Among 10 point defects in crystals that contain oxygen, one with a change in volume per atom of 0.7 %, within 0.1 %, is sought. Each candidate gets its own r2SCAN+rVV10 calculation in the unnamed plane-wave code. Distance to the site's neighbours of each candidate, from earlier calculations:

```
candidate  crystal structure                      defect  mean distance to neighbours (Å)
Mg3ZnO4                Pm-3m  Al-doped, cell of 64 atoms                            1.945
SrTiO3                I4/mcm  Li-doped, cell of 40 atoms                            2.035
ZrO2                I4_1/amd  Cl-doped, cell of 30 atoms                            2.538
La2MgMnO6                R-3  Cu-doped, cell of 40 atoms                            2.017
ZnGaNO                Pca2_1  As-doped, cell of 32 atoms                            2.292
Ca2SnO4                 Pbam   V-doped, cell of 28 atoms                            1.996
BaNiO2                  Cmcm                      25% Al                            1.849
La2MgCoO6                R-3  Rh-doped, cell of 40 atoms                            1.958
MgZnO2                   R3m                      25% Al                            1.805
MnNiHO3               Cmc2_1  Ag-doped, cell of 24 atoms                            2.124
```

In point defects in crystals that contain oxygen, distance to the site's neighbours is a useful guide, since earlier results mostly pair a larger distance to the site's neighbours with a larger change in volume per atom. The search begins with Rh-doped La2MgCoO6, whose change in volume per atom is 1.6 %. Since the value is too high, BaNiO2 with 25% Al is tried next for its smaller distance to the site's neighbours of 1.849 Å. It gives 0.7 %. That matches the target of 0.7 % within the tolerance. Search done after two runs.